At which strain along [100] under uniaxial stress the volume per atom of TiVSi4 (P2/c) comes to 12.76 Å³, within 0.01 Å³, is settled here by calculations with LDA in GPAW. Within this work, runs are possible at -2, -1, 0, +1 and +2 % and at no other settings.

With 0 % as the first setting, the result is 12.88 Å³. It is known that stretching a crystal usually gives it more volume. With the present value too high, the next run therefore uses -1 %, which yields 12.82 Å³. Linear estimation from the last two runs gives about -2.0 %. Of the available settings, -2 % lies nearest, and it yields 12.75 Å³. The tolerance is satisfied at this point, which concludes the search.